**Matching a required effective hole mass among crystals that contain lead**

Which of 10 crystals that contain lead has an effective hole mass of 0.69 mₑ, within 0.08 mₑ? The effective hole mass is calculated with r2SCAN in VASP for one candidate at a time. Previous calculations provide the minimum direct gap for all candidates.

```
candidate	minimum direct gap (eV)
HfTiPb2O6 (Fm-3m)	2.95
BeSn2Pb3Te6 (C2/m)	0.38
Zn3PbTe2Se2 (Pm)	1.44
Nb2PbO6 (P-31m)	2.80
Sr3Zr2PbO9 (P4/mmm)	2.18
ZrTi2Pb3O9 (P4/mmm)	1.97
ZnHg2PbSe4 (R3m)	0.41
SrPbO3 (P6_3mc)	1.82
MgPb2SeS2 (I4/mmm)	1.58
La2ZrPbO6 (R32)	2.09
```

The choice of candidates rests on earlier results for crystals that contain lead: in these, a larger minimum direct gap usually comes with a larger effective hole mass.

For ZrTi2Pb3O9, the first candidate, the calculated effective hole mass is 0.46 mₑ.

Too low a result calls for a larger minimum direct gap. The choice falls on Sr3Zr2PbO9, whose minimum direct gap is 2.18 eV, and it gives 0.59 mₑ.

The result is too low. The next candidate therefore has a larger minimum direct gap: Nb2PbO6, at 2.80 eV, which gives 0.67 mₑ.

It is thus the crystal that was looked for.